Among 10 crystals that contain oxygen, we seek one whose minimum direct gap equals 2.32 eV within 0.10 eV, evaluating the candidates one after another with r2SCAN in the unnamed code. The table below gives the formation energy of each candidate, taken from earlier calculations.

```
candidate   structure  formation energy (eV/atom)
Zr3TiO8         I-42m                     -3.6290
YScO3             R-3                     -3.8222
BaCaSn2O6       I-42m                     -2.4274
Sc2O3            R-3c                     -3.8353
ScGaIn2O6       P-6m2                     -2.3641
Zr3TiO8        I4/mmm                     -3.4985
ZrTiO4         P2_1/c                     -3.4799
BiBrO            Pnma                     -1.2180
Ba3In2S3O3       Imm2                     -1.9249
LaTaO4           C2/c                     -3.5171
```

Earlier results for crystals that contain oxygen show that those with a higher formation energy mostly have a smaller minimum direct gap, and this guided the choice of candidates.

Starting with Sc2O3, the calculated minimum direct gap is 4.85 eV.

Since the result lies above the target, we turn to a crystal with a higher formation energy, namely Ba3In2S3O3 (-1.9249 eV/atom), which yields 1.36 eV.

A straight line through the last two results puts the target at a formation energy of about -2.4504 eV/atom. Of the remaining candidates, BaCaSn2O6 comes closest (-2.4274 eV/atom), and it gives 2.39 eV.

This is the crystal that was sought, and the search ends here.